**Selecting from crystals that contain selenium by transverse speed of sound**

The aim is to find, among 10 crystals that contain selenium, one with a transverse speed of sound of 2.891 km/s, within 0.020 km/s. Candidates are calculated one after another with PBE in VASP.

The volume per atom of each candidate is known from earlier calculations:

```
candidate             volume per atom (Å³)
Zn3Se2S (I-4m2)                       22.4
SiSe2 (I-42d)                         27.4
LiPSe2 (Cc)                           22.0
Zn2Cd2Te2SeS (Pmm2)                   28.6
CdHg3Te2Se2 (Cmm2)                    33.6
Be4CdSe5 (I-4m2)                      19.5
Mg2ZnCdTe2Se2 (Cmm2)                  30.0
Zn3CdTe2Se2 (Fmm2)                    28.0
Mg4TeSe2S (P3m1)                      27.6
Be2Hg2SeS3 (P3m1)                     21.0
```

For crystals that contain selenium, earlier results show that the transverse speed of sound is mostly lower where the volume per atom is larger. This helps in choosing which candidate to try. First comes CdHg3Te2Se2, with a transverse speed of sound of 1.363 km/s. The value lies below the target, so the next candidate needs a smaller volume per atom. Be4CdSe5, with 19.5 Å³, gives 2.903 km/s. That settles it: this is the crystal that was looked for.